Which of the crystals of space group P-4m2 that contain germanium has the wanted formation energy

There are 12 crystals of space group P-4m2 that contain germanium to choose from. We want one whose formation energy is -0.84 eV/atom, to within 0.10 eV/atom. The formation energy is calculated for each candidate in turn, with VASP at the PBEsol level. The table below gives the known mean atomic mass of each candidate.

| candidate | mean atomic mass (u) |
|---|---|
| Hf2TiGeO8 | 50 |
| Li4Zr2SiGeO10 | 26 |
| CdGeP2 | 62 |
| Cs2Ge2Br3Cl3 | 76 |
| Ba3Sr3Ge2S2 | 88 |
| Ti2NiPtGe2 | 82 |
| Zr2TaGeO8 | 47 |
| Rb2Ge2Br3Cl3 | 66 |
| K2Ge2Br3Cl3 | 57 |
| NbGe2Sn | 89 |
| Na2Ge2Br3Cl3 | 54 |
| SiGeSn6 | 102 |

The choice is guided by earlier results for crystals of space group P-4m2 that contain germanium. They show that a higher mean atomic mass mostly comes with a higher formation energy.

The first candidate is Rb2Ge2Br3Cl3. Its formation energy comes out as -1.27 eV/atom.

Too low. We move to a higher mean atomic mass and try Cs2Ge2Br3Cl3 (76 u). The result is -1.32 eV/atom.

The rule of thumb fails for Cs2Ge2Br3Cl3. Its result moved away from the target, so the mean atomic mass is not the whole story. Since the value is too low, we look for a higher mean atomic mass. Ba3Sr3Ge2S2 has 88 u. It gives -0.85 eV/atom.

The target is met by Ba3Sr3Ge2S2, which gives -0.85 eV/atom, after three runs.